### Finding the biaxial strain in the (100) plane that gives Zr2HfN3 (Immm) the wanted density

Here we search for the biaxial strain in the (100) plane that gives Zr2HfN3 (Immm) a density of 9.70 g/cm³, within 0.02 g/cm³. Each run is a calculation with PBEsol in the unnamed plane-wave code. Only the settings -1, 0, +1 and +2 % can be used for the runs, so we have to pick from this list.

We start at 0 % and get 9.56 g/cm³.

The value so far is too low. Since stretching a crystal usually lowers its density, the next run uses −1 %, and it gives 9.69 g/cm³. So the answer is −1 %, where the value is 9.69 g/cm³. That took two runs in all.